For Mn3Fe3Ge2 (P-6m2) we search for the strain along [0001] under uniaxial stress that gives a mean nearest-neighbour distance of 2.4560 Å within 0.0020 Å. Each run is a PBEsol calculation in Quantum ESPRESSO. Runs are possible only at -4.5, -3, -1.5 and 0 %.

Starting point: 0 %, which gives 2.4735 Å. The current result is too high. It helps to recall that stretching a crystal usually moves its atoms apart. Following that, we moved to -3 %, with a result of 2.4564 Å. This is within the tolerance, and the search is complete after two runs.